Searching crystals of four elements for a chosen mean nearest-neighbour distance

Our target is a mean nearest-neighbour distance of 2.156 Å, with a tolerance of 0.020 Å, somewhere among 12 crystals of four elements. We calculate the candidates one by one with PET-OMat-S in UPET 0.3.1.

The table below lists the mean atomic mass of each candidate, which is already known.

| candidate | mean atomic mass (u) |
|---|---|
| Y2MgSnS6 (P-6m2) | 51.32 |
| Hf3P2Se2S (Amm2) | 98.43 |
| Al3Ga3As2N4 (Cm) | 41.33 |
| Ba2TaSnO6 (P4/mmm) | 67.03 |
| Ni3Pt5Si7Ge (Pm) | 88.79 |
| Hf2NbGeO8 (Amm2) | 54.21 |
| MnCoPdPt (Pmm2) | 103.84 |
| Ca2WMoO8 (I-4) | 40.66 |
| TiTaSi3Ge (C222) | 64.28 |
| Ba2NbAlO6 (P4/mmm) | 49.05 |
| ZrTa2W2C5 (Imm2) | 88.09 |
| MnCoNi3Pt3 (Pmmm) | 109.40 |

Earlier results for crystals of four elements show that those with a higher mean atomic mass mostly have a larger mean nearest-neighbour distance. This guides which candidate to try next.

1. We start with Al3Ga3As2N4, which gives 2.047 Å.
2. Too low, so we choose a higher mean atomic mass. The next candidate is Y2MgSnS6 (51.32 u), which gives 2.535 Å.
3. Since the value is too high, we pick Ba2NbAlO6, whose mean atomic mass is lower at 49.05 u. The calculation gives 2.164 Å.

This is the crystal the search was looking for.